Tuning the density of CaTa2O6 (P4_2/mnm) through the biaxial strain in the (100) plane

To find the biaxial strain in the (100) plane at which CaTa2O6 (P4_2/mnm) attains a density of 7.05 g/cm³, within 0.01 g/cm³, we performed a series of CHGNet 0.3.0 calculations with the chgnet package. Since runs are possible only at 0, +0.8, +1.6 and +2.4 %, the answer is restricted to these values.

Starting at 0 %, we obtain 7.12 g/cm³. It is known that stretching a crystal usually lowers its density. As the current result was too high, this pointed to +0.8 % as the next setting, and the run there gave 7.08 g/cm³.

From a linear estimate through the previous two runs, the target should lie at about +1.40 %. The closest setting that can be used is +1.6 %, and it gives 7.04 g/cm³. With 7.04 g/cm³ at +1.6 %, the target is met, and the search was completed in three runs.